Searching among crystals that contain magnesium for a crystal with a chosen minimum direct gap

This workflow searches 10 crystals that contain magnesium for one whose minimum direct gap equals 3.621 eV to within 0.100 eV, calculating candidates one after another with PBE+U in SIESTA. The structures used here were relaxed beforehand with PBE, a separate method from the one used for the properties. The mean atomic mass of every candidate is already known and is listed in the table below.

| candidate | structure | mean atomic mass (u) |
|---|---|---|
| MgSiO3 | R3c | 20.1 |
| MgTiO3 | R3c | 24.0 |
| MgCO3 | R-3c | 16.9 |
| MgPbO3 | R3c | 55.9 |
| Mg2HfTiO6 | P4mm | 37.1 |
| MgTi2GeO6 | R3 | 28.9 |
| MgTiO3 | C2/m | 24.0 |
| Mg2TiSnO6 | P4/mmm | 31.1 |
| Mg2TiGeO6 | R3 | 26.5 |
| MgSi2GeO6 | R3 | 24.9 |

For crystals that contain magnesium, a higher mean atomic mass has mostly been found together with a smaller minimum direct gap in earlier results. The search uses this to decide which candidate to calculate next.

The search starts with Mg2HfTiO6, and the calculation gives 3.340 eV. The result falls short of the target, so the search moves to Mg2TiSnO6, whose mean atomic mass of 31.1 u is lower. It gives 2.002 eV. Contrary to the rule of thumb, Mg2TiSnO6 lands further from the target, so the mean atomic mass cannot be the only factor. The search goes on. With the last result too low, MgCO3 is chosen next for its lower mean atomic mass of 16.9 u. Its calculation gives 5.604 eV. Following a straight line through the previous two results, the target should lie at a mean atomic mass near 24.7 u. Of the crystals not yet calculated, MgSi2GeO6 (24.9 u) is closest, giving 3.660 eV. This crystal is therefore the one the search was looking for, and the search ends after four runs.